### Locating a target value of elastic constant C44 among crystals of four elements

This section describes a search among 17 crystals of four elements for an elastic constant C44 of 9 GPa (tolerance 2 GPa). Candidates were calculated sequentially with PET-OMat-S in UPET.

The following table lists, for each candidate, the volume per atom established in earlier calculations.

```
candidate,volume per atom (Å³)
Al3Ga3Sb5P (P3m1),28.605
CdGeBiN (P3m1),24.273
Mn2FeCuSb2 (R3m),17.721
NiPdTeSe (P3m1),18.711
MgZnCd2Se4 (I-4),27.449
Cs2HgPbBr6 (P4/mmm),40.058
MgPb2Te2Se (P-3m1),30.628
Ga2InSbN2 (I-4m2),18.447
AlGa2In3Sb6 (P3m1),33.313
GaIn3Sb2As2 (R3m),31.459
Al3GaInP5 (R3m),21.915
AlIn7Sb5As3 (P3m1),33.120
Ga2BAsP2 (I-4m2),18.289
TaWSi2C4 (P3m1),12.053
Cs2AgSbBr6 (Fm-3m),36.816
MnCrSeS (P3m1),16.636
InFe2Co4Ge (P4/nmm),12.559
```

For crystals of four elements, earlier calculations indicate that the elastic constant C44 is mostly lower where the volume per atom is larger. This relation informed the order in which candidates were examined.

1. The calculation for InFe2Co4Ge, the first candidate, gives 100 GPa.
2. The value lies above the target. The next candidate, Cs2HgPbBr6, has a larger volume per atom of 40.058 Å³ and yields 6 GPa.
3. A straight line through the last two results puts the target at a volume per atom of about 39.180 Å³. Of the remaining candidates, Cs2AgSbBr6 comes closest (36.816 Å³), and it gives 8 GPa.

Its value matches the target of 9 GPa within the tolerance, so this is the crystal being looked for.